# Finding the biaxial strain in the (001) plane that gives C (diamond) the right minimum direct gap

This search looks for the biaxial strain in the (001) plane that brings the minimum direct gap of C (diamond) to 6.90 eV, to within 0.01 eV, using SCC-DFTB in DFTB+. Because runs can only be performed at -2.25, -1.5, -0.75 and 0 %, the question comes down to choosing among these settings.

A first calculation at 0 % yields 6.94 eV. The search began at the edge of the range, where the result turned out too high. That narrowed the options to settings on one side only, and the following run, with −1.5 %, gives 6.85 eV. On a linear estimate, the target lies at about −0.67 %. The nearest setting that can be used is −0.75 %, and it gives 6.89 eV. This result is close enough to the target of 6.90 eV, and the search stops.

Here is the full set of runs, in the order in which they were performed.

```
strain (%),minimum direct gap (eV)
0,6.94
-1.5,6.85
-0.75,6.89
```